Which share of As replaced by Sb gives Al2Ga4As3P3 (Cm) the wanted mean nearest-neighbour distance

Which share of As replaced by Sb puts the mean nearest-neighbour distance of Al2Ga4As3P3 (Cm) at 2.4276 Å, allowing 0.0020 Å either way? Runs with MACE-MPA-0 in MACE provide the answer. The calculations could be run only at 0, 33.3, 66.7 and 100 %.

We start at 66.7 %. The result is 2.4463 Å. So far the value is too high. To learn which way to move, we also run at 100 %. That gives 2.4623 Å. Drawing a straight line through the last two results points to about 28 %. The closest setting we can use is 33.3 %. It gives 2.4269 Å. This result is close enough to the target of 2.4276 Å. The search is over after three runs.